At which share of Zr replaced by Hf does ZrN (rock salt) reach a Young's modulus of 406 GPa, within 1 GPa? We determine this by PBEsol calculations with VASP 6.6.1. For this question, only the settings 0, 25, 50, 75 and 100 % are open to us in the runs.

The starting point is 75 %, with a result of 420 GPa. That is too high. With one run we cannot tell which way to go, so a second run is made at 100 %. It gives 427 GPa. The last two runs, joined by a straight line, point to roughly 25 %. At 25 %, the nearest setting available, the result is 406 GPa. That meets the target of 406 GPa: at 25 % the result is 406 GPa. The search took three runs.